Which of 11 crystals of space group Imm2 has a formation energy of −1.6986 eV/atom, to within 0.0800 eV/atom? To answer this, the formation energy is calculated for individual candidates in turn, using PBEsol in VASP 6.6.1.

Earlier calculations provide the volume per atom for each candidate. These values are given in the following table.

```
candidate      volume per atom (Å³)
CdHgPb6Te6Se2                31.663
Al3Ga2Sb5                    29.033
KYCuO3                       13.166
Zn3Hg2SeS4                   22.174
AlGa4As4P                    22.195
YSc2GaN4                     11.751
Sc2Ga3Sb5                    31.224
Mg2HgTe2Se                   31.501
Zr3SiO4                      12.418
TiTaAl8Co2                   14.266
Mg3ZnF8                      11.088
```

Previous results for crystals of space group Imm2 suggest that a larger volume per atom is mostly accompanied by a higher formation energy. The next candidate is chosen on this basis.

Starting with Sc2Ga3Sb5, the calculation yields a formation energy of −0.1526 eV/atom. To lower the result, the next crystal has a smaller volume per atom: Zn3Hg2SeS4, at 22.174 Å³. Its calculation gives −0.5233 eV/atom. With the result too high, a candidate with a smaller volume per atom is selected, namely YSc2GaN4 at 11.751 Å³. It yields −1.4606 eV/atom. Since the result exceeds the target, the next candidate should have a smaller volume per atom. This is Mg3ZnF8 (11.088 Å³), which gives −3.2511 eV/atom. After four runs, no untried candidate lies within the expected range of volume per atom, which runs from 11.088 Å³ to 11.751 Å³. The nearest value recorded was −1.4606 eV/atom, for YSc2GaN4. The search therefore ends here without a result.